Calculations with PBE in CP2K, made for one candidate at a time, are to find which of 11 crystals of four elements has an effective hole mass of 1.661 mₑ, within 0.060 mₑ. All structures used here had first been relaxed with PBEsol. From earlier calculations, the minimum direct gaps of the candidates are as follows.

| candidate | structure | minimum direct gap (eV) |
|---|---|---|
| AlGaSbP | Pm | 0.5 |
| Al2Ga6As7P | P3m1 | 0.7 |
| Hf2SiSnO8 | Immm | 2.0 |
| La3Ti2N3O4 | I-4m2 | 1.0 |
| CsRbSn2Cl6 | P4/mmm | 0.7 |
| Al2In3SbAs4 | Cm | 0.4 |
| SrSc2TiO6 | Imm2 | 3.0 |
| SrSn2PbO6 | I-42m | 1.9 |
| ZrTiN2O | Cm | 1.5 |
| TiCdH2O4 | Pm | 2.6 |
| BaSc2Si2O8 | P-3 | 4.8 |

Earlier results for crystals of four elements show that those with a larger minimum direct gap mostly have a larger effective hole mass. This relation guides the choice among the candidates.

For CsRbSn2Cl6, the first candidate, the calculated effective hole mass is 0.070 mₑ. Since the value is too low, Hf2SiSnO8 is chosen next for its larger minimum direct gap of 2.0 eV. It yields 1.608 mₑ. The value matches 1.661 mₑ within the tolerance, so this is the crystal sought.